The biaxial strain in the (0001) plane at which Al2O3 (R-3c) attains a volume per atom of 8.95 Å³, within 0.02 Å³, is sought through calculations with PBE in the unnamed plane-wave code. Results are available solely for -1.5, -0.75, 0, +0.75 and +1.5 %.

A first calculation at 0 % yields 8.76 Å³. The result is too low, and because stretching a crystal usually gives it more volume, the correction points toward +1.5 %. The run there gives 8.96 Å³. This is within the tolerance of the target, and the search ends.